Among 14 crystals that contain oxygen, one with a bulk modulus of 91.2 GPa, within 5.0 GPa, is sought. The bulk modulus is obtained with MACE-MPA-0+D3(BJ) in MACE 0.3.16, one candidate per run.

The table lists the volume per atom of each candidate, taken from earlier calculations.

```
candidate,structure,volume per atom (Å³)
LaYScAlO6,R3,11.762
SrCaTi2O6,Fm-3m,11.781
Hf3SiO8,P-43m,10.428
Sr2ZrSnO6,C2/m,13.778
GeC3O8,C2,9.156
MgZn2CdO4,Amm2,13.709
ZnAlInO4,Imma,11.300
YInO3,R32,13.953
La4N2O3,Pnnm,17.116
MgSn7O8,I4mm,17.911
LaLu5Sc2O12,Cm,13.175
CsCdAs3O6,R3,20.345
Hf2TiSnO8,P2,13.379
SrMgTi2O6,Fm-3m,11.608
```

The candidates are crystals that contain oxygen. For such crystals that contain oxygen, earlier results link a larger volume per atom with a lower bulk modulus in most cases. The choice relies on this link.

For the first candidate, Hf2TiSnO8, the bulk modulus comes out as 169.6 GPa. The result is too high, so the next candidate has a larger volume per atom: La4N2O3, at 17.116 Å³. It gives 90.1 GPa. With this result the target of 91.2 GPa is met, and the search stops after two runs.